Sc3In2N5 (I4/mmm): adjusting biaxial strain in the (001) plane to reach a target mean nearest-neighbour distance

At which biaxial strain in the (001) plane does the mean nearest-neighbour distance of Sc3In2N5 (I4/mmm) reach 2.231 Å, within 0.001 Å? We answer this with PBE calculations in CP2K. Only the settings -3, -2, -1 and 0 % are available, so the search is limited to these values.

First setting: 0 %. Result: 2.250 Å. The current value is too high. From physics, stretching a crystal usually moves its atoms apart. That points us to -2 %, and the run gives 2.245 Å. The step helped but was too small. A run further along, at -3 %, gives 2.231 Å. That is within the tolerance, and the search ends after three runs.